Using PBEsol in CP2K, I look for the biaxial strain in the (11-20) plane at which the Fermi velocity of LaGa2 (P6/mmm) equals 4.87 ×10⁵ m/s, within 0.01 ×10⁵ m/s. Runs are available at -3.6, -2.4, -1.2 and 0 % and at no other setting.

The first calculation is at 0 %. It gives 4.93 ×10⁵ m/s.

Too high on the first run, at a setting that cannot be pushed further: so the remaining candidates all lie on one side. The next run uses -2.4 % and gives 4.79 ×10⁵ m/s.

According to a linear estimate from the last two runs, about -1.0 % should hit the target. The nearest available choice is -1.2 %. It yields 4.86 ×10⁵ m/s.

The result lies within the tolerance, so I am done after three runs.